We want to find the strain along [0001] under uniaxial stress at which the volume per atom of Li3ZnSn (R3m) reaches 17.41 Å³, within 0.03 Å³. We answer this with calculations using PBE in Quantum ESPRESSO. The runs are limited to 0, +1.2, +2.4 and +3.6 %.

The first run is at 0 %. It gives 17.04 Å³. The value so far is too low. We know that stretching a crystal usually gives it more volume. So the next run used +2.4 %. It gave 17.41 Å³. This result is within the tolerance. The search took two runs in total.